Among 9 crystals of space group Cm that contain sulfur, one with a minimum direct gap of 0.334 eV is wanted, to within 0.070 eV. The minimum direct gap is obtained for each candidate in turn with GLLB-SC, using GPAW. The structures used had previously been relaxed with r2SCAN. Known values of mean atomic mass for the candidates are as follows.

| candidate | mean atomic mass (u) |
|---|---|
| Zn3HgSe2S2 | 77.35 |
| Sn4Pb2Se5S | 109.68 |
| Cd3SeS2 | 80.05 |
| HfSnS3O | 68.23 |
| Mg3HgSe2S2 | 61.95 |
| Ge2As2Te3S2 | 82.45 |
| Ge2SnS3 | 60.02 |
| ZnCd5S6 | 68.32 |
| Li4Nb4SO7 | 33.96 |

For crystals of space group Cm that contain sulfur, previous results indicate that the mean atomic mass and the minimum direct gap tend to move in opposite directions, a higher mean atomic mass mostly accompanying a smaller minimum direct gap. The next candidate is chosen with this in mind. First, Ge2As2Te3S2 is calculated, giving a minimum direct gap of 0.554 eV. Too high, so the search moves to a higher mean atomic mass. Sn4Pb2Se5S, at 109.68 u, yields 0.353 eV. The search therefore ends here, after two runs, with this crystal as the answer.